Band gap of HfNiSi (half-Heusler) tuned by pressure

Aim of this series: the pressure giving HfNiSi (half-Heusler) a band gap of 0.85 eV within 0.01 eV, found from runs with r2SCAN in VASP. The runs were limited to 0, 4, 8 and 16 GPa. No other settings were possible.

A first calculation at 0 GPa gave 0.82 eV.
The result of the first run, made at an end of the range of settings, was too low. That left only the settings on one side. 4 GPa was tried next and gave 0.85 eV.
This result was close enough to the target of 0.85 eV, within the tolerance, and the search was finished.